# Exercise: the pressure that gives GePbP2 (R3m) a chosen mean nearest-neighbour distance

At what pressure is the mean nearest-neighbour distance of GePbP2 (R3m) equal to 2.4149 Å, within 0.0020 Å? We answer with rev-vdW-DF2 runs in CP2K. We may compute the crystal at 0, 1.5, 3 and 6 GPa and at no other setting.

A first run at 0 GPa yields 2.4486 Å.

The value is too high. We know that pressure usually brings the atoms closer together, so 3 GPa is the setting to try, and it yields 2.4194 Å.

Right direction, but not far enough. Going on to 6 GPa gives 2.4146 Å.

This matches 2.4149 Å within the tolerance, which ends the search.